Among 10 crystals that contain nitrogen, a crystal with a density of 13.514 g/cm³, within 0.200 g/cm³, is sought. Candidates are calculated one after the other with LAK in VASP.

Known values of the mean atomic mass are available for every candidate, as listed here.

```
candidate          mean atomic mass (u)
GaB2PN2 (P3m1)                     25.1
Sc2InN3 (P-3m1)                    41.1
YAl2GaN4 (Cm)                      33.6
HfN (rock salt)                    96.2
Li2MnN2 (P-3m1)                    19.4
SrCa2SbN (P4/mmm)                  60.7
InN (rock salt)                    64.4
YSc2In2N5 (R3m)                    47.8
AlB2PN2 (P3m1)                     17.9
ScAl3N4 (Cm)                       22.7
```

Among crystals that contain nitrogen, a higher mean atomic mass has mostly been found together with a higher density in earlier results. The choice of the next candidate is guided by this.

A first calculation was made for GaB2PN2, giving 4.156 g/cm³. The value is too low. The search moves to a higher mean atomic mass. For HfN, with 96.2 u, the result is 13.588 g/cm³. The target of 13.514 g/cm³ is met by this crystal, so the search is ended here.